**Biaxial strain in the (001) plane as a means of fixing the density of Cu2ZnSnS4 (I-4)**

This experiment determines, with PBEsol in GPAW 26.7.0, the biaxial strain in the (001) plane at which Cu2ZnSnS4 (I-4) has a density within 0.01 g/cm³ of 4.60 g/cm³. The available settings are limited to 0, +1.2, +2.4 and +3.6 %, and each run uses one of these.

Starting at 0 %, the calculation yields 4.68 g/cm³. At this stage the result is too high, and stretching a crystal usually lowers its density. Setting +1.2 % is therefore run next. It gives 4.64 g/cm³. Estimate (straight line through the last two runs): about +2.4 %. Next run at +2.4 %, nearest available. Result: 4.60 g/cm³. The result agrees with the target of 4.60 g/cm³ to within the tolerance, so the search is complete after three runs.